This entry searches 16 crystals of space group I4/mmm for one with a density of 8.7 g/cm³, within 0.3 g/cm³. Each candidate is calculated in turn with PBE in the unnamed code. The table below gives the known mean atomic mass for each candidate.

```
candidate  mean atomic mass (u)
AlOs2As2                 111.46
Zn2P                      53.91
CsBi3                    189.96
SrPb2                    167.34
LaH                       69.96
SiGe5                     65.21
Sn3SeS2                   83.20
Ge2As                     73.39
TaSi2                     79.04
Sc                        44.96
Na                        22.99
Al6O                      25.41
CrTlF4                    55.39
Al2C                      21.99
GeSn2                    103.35
Hf2TaN4                   84.85
```

For crystals of space group I4/mmm, earlier results point to a simple pattern: the mean atomic mass and the density tend to rise together. A higher mean atomic mass mostly means a higher density, and the choice follows from that.

1. A first calculation for SrPb2 yields a density of 8.1 g/cm³.
2. The value falls short, so the search turns to CsBi3, whose mean atomic mass is higher at 189.96 u. Its result is 8.6 g/cm³.

So this is the crystal in question, and the search stops after two runs.